The transverse strain of AlIn3Sb2P2 (Amm2) as a function of strain along [100] under uniaxial stress: work so far

For AlIn3Sb2P2 (Amm2), the task is to tune the strain along [100] under uniaxial stress until the transverse strain is 0.503 %, within 0.050 %. Each setting is calculated with r2SCAN in VASP 6.6.1. We can run the calculation at -2, -1, +1 and +2 %, but not at settings between these values.

A first run at +2 % yields -0.532 %. Our current value was too low. Physics helps here: a crystal that is stretched in one direction usually shrinks across it. That fixes the side of the next setting, -1 %, and the run there gave 0.266 %. Drawing a straight line through the last two results puts the target at roughly -1.9 %. The next run was therefore at -2 %, the nearest available setting, and gives 0.526 %. This result is inside the tolerance, so the search is complete.